## Finding the pressure that brings KScHf2O6 (Amm2) to a chosen lattice parameter a

This search asks which pressure gives KScHf2O6 (Amm2) a lattice parameter a of 7.977 Å, to within 0.008 Å. Each step is an r2SCAN calculation in VASP. We can compute the crystal only at 0, 5, 10 and 15 GPa.

A first calculation at 0 GPa yields 8.135 Å. The current value is too high. It is known that pressure usually shortens the lattice parameters, so the search shifts to 10 GPa and finds 8.027 Å.

Drawing a straight line through the two latest points puts the target near 14.6 GPa. At 15 GPa, the nearest setting we can use, the value is 7.979 Å. That is within the tolerance, so the search stops here.